**Screening crystals that contain selenium for a chosen band gap**

Out of 13 crystals that contain selenium, which has a band gap of 2.470 eV, within 0.070 eV? I computed candidates one after another with HSE06 in VASP. For all candidates the mean atomic mass is known already:

| candidate | mean atomic mass (u) |
|---|---|
| AlCd2AgSe4 (I-42m) | 84 |
| Bi2SeO2 (I4/mmm) | 106 |
| Pb4TeSeS2 (P2/m) | 137 |
| MgCu2GeSe4 (I-4) | 67 |
| CdCu2SnSe2S2 (Pc) | 73 |
| Mg2CdSeS2 (Cmc2_1) | 51 |
| AlAgTeSe (I2_12_12_1) | 85 |
| Sn2SeS3 (R-3m) | 69 |
| CdCu2GeSe2S2 (C2) | 67 |
| AlAuSe2 (I-42d) | 95 |
| AlGaAg2Se4 (I-4) | 79 |
| CdHgSeS (P3m1) | 106 |
| SrCuSeF (P4/nmm) | 62 |

For crystals that contain selenium, previous calculations show mean atomic mass and band gap mostly moving in opposite directions: a higher mean atomic mass, a smaller band gap. The choice follows from that.

Starting with Mg2CdSeS2: 3.398 eV. Too high. A higher mean atomic mass should help, so AlGaAg2Se4 (79 u) comes next and yields 1.893 eV. Fell short. Next, SrCuSeF, whose mean atomic mass is lower at 62 u, gives 2.441 eV. So this one matches 2.470 eV, and the search ends here.